Among 8 crystals of space group P3m1, you look for a volume per atom of 25.596 Å³, with a tolerance of 0.500 Å³. The calculations run one by one in the unnamed plane-wave code with PBEsol.

The table below lists the mean atomic mass of every candidate, which is already known.

```
candidate  mean atomic mass (u)
GaAgTe2                   108.2
TiTaSi                     85.6
Al2GaAs3                   58.1
AlAgSe2                    73.2
In6AsP5                    76.6
Al3NiCu                    40.6
Si2GeSnO8                  31.3
AlGa3PN3                   38.6
```

We pick candidates with a simple rule that holds for crystals of space group P3m1: a higher mean atomic mass usually comes with a larger volume per atom. The search begins with GaAgTe2. The calculation yields a volume per atom of 26.371 Å³. Since the value exceeds the target, In6AsP5 comes next, with a lower mean atomic mass of 76.6 u. It gives 25.831 Å³. That matches the target of 25.596 Å³, and the search ends after two runs.